Runs with PBE in CP2K 2026.2 determine at which biaxial strain in the (0001) plane the band gap of ZrSiC2 (P6_3mc) equals 0.983 eV, within 0.010 eV. All calculations use structures relaxed beforehand with PBEsol. For this question, the workflow performs runs at -2.4, -1.2, 0, +1.2 and +2.4 % and at no intermediate setting.

The first run, at 0 %, gives 0.851 eV. The value lies below the target. A single run gives no direction, so we try +1.2 % next and obtain 0.917 eV. A straight line through the last two runs reaches the target at about +2.4 %. The nearest available setting is +2.4 %, which gives 0.983 eV. This value falls within the tolerance, and the search concludes.